Selecting a crystal by elastic constant C11 from a set of crystals of two elements

Consider 11 crystals of two elements. Using PBEsol in the unnamed plane-wave code, we calculate the elastic constant C11 candidate by candidate until one reaches 132.3 GPa within 20.0 GPa. The table below lists, for each candidate, the volume per atom obtained in earlier calculations.

```
candidate         volume per atom (Å³)
AgPt7 (Fm-3m)                    15.14
Al3Rh (P6_3/mmc)                 15.12
CoPt7 (Fm-3m)                    14.60
AuSb2 (fluorite)                 25.90
NbO (Pm-3m)                      12.27
AgSn3 (P-6m2)                    23.85
Nb3Ir (Pm-3n)                    16.71
ThAl3 (P6_3/mmc)                 20.78
NbPd (P4/nmm)                    16.17
HfN (rock salt)                  11.40
CuIr2 (I4/mcm)                   13.43
```

For crystals of two elements, earlier results indicate that volume per atom and elastic constant C11 mostly run against each other. A larger volume per atom tends to mean a smaller value of elastic constant C11, and we let this steer the search.

Beginning with Al3Rh, we find 234.6 GPa. The value lies above the target, so the next candidate should have a larger volume per atom. We take Nb3Ir, with 16.71 Å³, and obtain 450.6 GPa. The step to Nb3Ir went against the rule of thumb and away from the target. The volume per atom alone does not settle the matter, so we go on. We are above the target and therefore move to a larger volume per atom. For AgSn3, at 23.85 Å³, we find 69.5 GPa. We are below the target and therefore move to a smaller volume per atom. For ThAl3, at 20.78 Å³, we find 127.3 GPa. The result meets the condition, so this is the crystal sought, found after four runs.